Which of 11 films with (11-20) faces that contain nitrogen has a minimum direct gap of 0.736 eV, within 0.060 eV? The minimum direct gap is calculated for one candidate at a time with PBE in the unnamed plane-wave code.

Known values of mean nearest-neighbour distance, from earlier calculations, are collected in the table below for all candidates.

\begin{tabular}{lrrr}
\hline
candidate & crystal structure & film & mean nearest-neighbour distance (Å) \\
\hline
AlN(11-20) & P6\_3/mmc & 8.3 Å & 1.891 \\
YScInN3(11-20) & P3m1 & 5.0 Å & 2.146 \\
Y3In2N5(11-20) & R-3m & 6.9 Å & 2.219 \\
AlInSbN(11-20) & P3m1 & 3.9 Å & 2.080 \\
LaY4N5(11-20) & R-3m & 3.5 Å & 2.173 \\
Al2PN(11-20) & P3m1 & 10.5 Å & 1.990 \\
Al5P3N2(11-20) & R3m & 5.4 Å & 2.095 \\
BN(11-20) & wurtzite & 7.7 Å & 1.500 \\
Ga2In2AsPN2(11-20) & – & 7 Å, P at the surface & 2.168 \\
In4P3N(11-20) & R3m & 8.1 Å & 2.395 \\
AlIn4Sb3N2(11-20) & R3m & 4.1 Å & 2.343 \\
\hline
\end{tabular}

Guiding the choice is a trend seen in earlier results for films with (11-20) faces that contain nitrogen: a larger mean nearest-neighbour distance mostly goes with a smaller minimum direct gap. Starting with Ga2In2AsPN2(11-20), the calculation gives 0.448 eV. This is too low, so a crystal with a smaller mean nearest-neighbour distance comes next: Al5P3N2(11-20), whose mean nearest-neighbour distance is 2.095 Å. It gives 0.729 eV. Since the result falls within the tolerance of the target, this crystal is the answer and the search ends.